## Which of the crystals that contain selenium has the wanted formation energy

Target: a formation energy of -0.4894 eV/atom, within 0.0500 eV/atom. Candidates: 9 crystals that contain selenium. Each is calculated in turn with MACE-MPA-0+D3(BJ) in MACE.

Each candidate's volume per atom is already known from earlier calculations, as listed below.

```
candidate	volume per atom (Å³)
Hf4Se3S5 (Cm)	22.4
Bi2Sb2Te3Se3 (C2/m)	30.1
WMoSe4 (P-6m2)	20.5
Sn3Se4S2 (C2/m)	24.4
Bi3SbTe5Se (Cm)	32.6
NbCuSe2O7 (Cmcm)	13.6
Sc2Te2Se (R3m)	26.6
Hg3SeS2 (P3m1)	27.3
WMoTeSe3 (P2/m)	21.7
```

Earlier results for crystals that contain selenium show that those with a larger volume per atom mostly have a higher formation energy. This guides the choice of candidate.

For NbCuSe2O7, the first candidate, the formation energy comes out as -1.3903 eV/atom. Below the target. WMoTeSe3 has a larger volume per atom, 21.7 Å³, and gives -0.5192 eV/atom. A match. Search finished after two runs.